Finding the share of O replaced by S that gives HfSnO4 (P-42_1m) the wanted volume per atom

For HfSnO4 (P-42_1m), we look for the share of O replaced by S at which the volume per atom comes to 21.94 Å³, allowing 0.40 Å³ either way. We use r2SCAN in VASP 6.6.1 for each calculation. The available settings are 0, 25, 62.5, 75 and 100 %, and runs can only be done at these values.

Our first run is at 0 %. It gives 12.30 Å³. Here is what we know so far: the first run used the end of the range, and its value is too low. The remaining settings all lie on one side of it. Trying 62.5 % next, we get 19.00 Å³. The linear estimate from the last two runs is about 90 %. The closest setting we can use is 100 %, which gives 22.88 Å³. The target lies between the results at 62.5 % and 100 %, so the next run is at 75 %, which lies between them. It gives 20.86 Å³. No setting hits the target of 21.94 Å³. It falls between the results for 75 % and 100 %, which sit next to each other, yet both miss by more than the tolerance. The nearest result comes from 100 %: 22.88 Å³. Drawing a straight line between the two gives an estimate of about 88 %.